For Si7Ge8C (Cm), the task is to find the strain along [001] under uniaxial stress at which the volume per atom equals 20.28 Å³ to within 0.01 Å³. The runs below are PET-OMat-S calculations done in UPET. Calculations are available at -2.4, -1.6, -0.8 and 0 % and at no other settings.

As a starting point, we take -1.6 %. The result is 20.19 Å³.

To correct a value that is too low, we use the fact that stretching a crystal usually gives it more volume. This leads to 0 %, and the run gives 20.38 Å³.

A straight line through the last two runs reaches the target at about -0.84 %. The nearest available setting is -0.8 %, which gives 20.28 Å³.

This meets the tolerance, and the search finishes.